**Setting pressure to reach a given density in SiC (zinc blende)**

Target: density of SiC (zinc blende) at 3.339 g/cm³ ± 0.006 g/cm³. Variable: pressure. Method Tersoff, program LAMMPS. Runs are available only at 0, 3, 6 and 9 GPa.

First run at 0 GPa gives 3.215 g/cm³. The result is too low, and pressure raises the density. That points to 3 GPa, which was run next and gives 3.257 g/cm³. From a linear fit to the last two runs, target near 8.9 GPa. Closest setting 9 GPa gives 3.337 g/cm³. That meets the tolerance. No further runs needed.